At which pressure does the change in volume per atom of ZrN (rock salt) reach -1.0 %? We allow a tolerance of 0.1 % and find the answer with SevenNet-l3i5 calculations in SevenNet 0.13.0. Before we look for an answer, keep in mind that calculations can only be run at a fixed set of settings, namely 2.5, 5, 7.5 and 10 GPa.

We begin at 7.5 GPa. This first run gives -2.9 %.

The value is below the target. With only one result, we do not yet know which direction raises it, so we try 2.5 GPa next and get -1.0 %. This is within the tolerance, so we stop. In total the search needed two runs.